The question is which biaxial strain in the (001) plane gives GaP (zinc blende) a mean nearest-neighbour distance of 2.3997 Å, within a tolerance of 0.0020 Å. Each step is a calculation with MACE-MPA-0, carried out in MACE 0.3.16. Because runs can only be performed at -2.4, -1.2, 0, +1.2 and +2.4 %, the question comes down to choosing among these settings.

Starting at 0 %, the calculation returns 2.3848 Å. So far the result is too low. Physics offers a guide here: stretching a crystal usually moves its atoms apart. Following that hint, the next run uses +2.4 % and yields 2.4038 Å.

The runs at 0 % and +2.4 % fall on either side of the target, so the next one goes to +1.2 %, between them, giving 2.3943 Å. The search closes without a match. The target of 2.3997 Å lies between the results for +1.2 % and +2.4 %, two adjacent settings, but both miss by more than the tolerance allows. Of the pair, +2.4 % comes nearest with 2.4038 Å. Interpolating linearly between them puts the target at about +1.9 %.